Crystals of space group Pmm2: selection by mean nearest-neighbour distance

Target: mean nearest-neighbour distance of 2.0479 Å, tolerance 0.0300 Å, among 13 crystals of space group Pmm2. Mean nearest-neighbour distance is computed per candidate, using LDA in SIESTA.

Mean atomic mass is already known for all candidates:

```
candidate     mean atomic mass (u)
ReWMo2Te8                   131.90
TaNb3As2N2                   79.69
ZrTi2CoSi4                   44.78
Cs3Rb3Au2Ge8                101.88
Ti3V2MoN6                    35.46
ZrTiI2N2                     70.15
HfTa3Si4                    104.21
NiW                         121.27
ScNbPb2O6                    64.83
ZnHgPI                      105.96
ZrNb3Si4                     60.29
TaNbO5                       50.55
AlGa2InSb4                   96.04
```

Among crystals of space group Pmm2, earlier results link a higher mean atomic mass to a larger mean nearest-neighbour distance in most cases. The search uses this to pick the next candidate.

The first crystal calculated is HfTa3Si4, with a mean nearest-neighbour distance of 2.6189 Å. This is too high, so a crystal with a lower mean atomic mass comes next: ZrTi2CoSi4, whose mean atomic mass is 44.78 u. It gives 2.4296 Å. The result is above target, so Ti3V2MoN6, with a lower mean atomic mass of 35.46 u, is next. It gives 2.0532 Å. The result is close enough to 2.0479 Å, so this crystal is the one. Search finished.